The task is to find, among 9 crystals of space group P4/mmm, a crystal whose transverse speed of sound is 2.2 km/s within 0.1 km/s. I run PET-OMat-S in UPET for one candidate after another. Earlier calculations give the volume per atom for each candidate, as listed here.

```json
[
  {"candidate": "CoNiB2", "volume per atom (Å³)": 7.79},
  {"candidate": "Co2Ni9Pt", "volume per atom (Å³)": 11.25},
  {"candidate": "Ba2Sr2TeSe3", "volume per atom (Å³)": 36.33},
  {"candidate": "Al4CuIr", "volume per atom (Å³)": 16.98},
  {"candidate": "MnInNiCu", "volume per atom (Å³)": 14.27},
  {"candidate": "HfAlPd6", "volume per atom (Å³)": 15.51},
  {"candidate": "TaNbRu2", "volume per atom (Å³)": 16.17},
  {"candidate": "SrCaTe2", "volume per atom (Å³)": 35.51},
  {"candidate": "Ba2TaAlO6", "volume per atom (Å³)": 13.24}
]
```

Earlier results for crystals of space group P4/mmm show that those with a larger volume per atom mostly have a lower transverse speed of sound. I use this to choose the next candidate.

I begin the search with HfAlPd6 and obtain 2.4 km/s. The result is above the target. I therefore choose TaNbRu2, with a larger volume per atom of 16.17 Å³, and get 2.5 km/s. The result for TaNbRu2 moved away from the target, against the rule of thumb, so volume per atom is not all that counts. I continue the search. I need a lower value, so I go to a crystal with a larger volume per atom. For SrCaTe2, with 35.51 Å³, I get 2.2 km/s. This is the crystal I was looking for, so the search ends after three runs.